# Screening crystals that contain iodine by formation energy

Which of 10 crystals that contain iodine has a formation energy of -1.6437 eV/atom, within 0.0300 eV/atom? To answer this, we calculated the formation energy of the candidates one at a time, with PBE in GPAW.

Earlier calculations have already given the volume per atom for every candidate, and these values are collected in the following table.

| candidate | structure | volume per atom (Å³) |
|---|---|---|
| ZnTl2I4 | P2_1 | 43.151 |
| Rb2InAuI6 | P4/mmm | 42.636 |
| V2Se8I | I422 | 27.200 |
| RbIO4 | F-43m | 26.024 |
| RbPbI3 | cubic perovskite | 52.062 |
| Pb3As4P2I4 | P3m1 | 40.553 |
| Tl2ICl | P4/mmm | 40.722 |
| CsRbI2 | R-3m | 56.348 |
| AgI | zinc blende | 36.644 |
| Tl2GeI3Cl3 | R3m | 36.633 |

The selection was guided by the trend seen earlier for crystals that contain iodine, in which a larger volume per atom mostly comes with a lower formation energy.

Our starting point was Rb2InAuI6, for which the calculation gave -0.8953 eV/atom.

That was higher than wanted, so the search continued with CsRbI2, which has a larger volume per atom at 56.348 Å³. Its result was -1.6563 eV/atom.

This is the crystal that was sought, so the search ended here after two runs.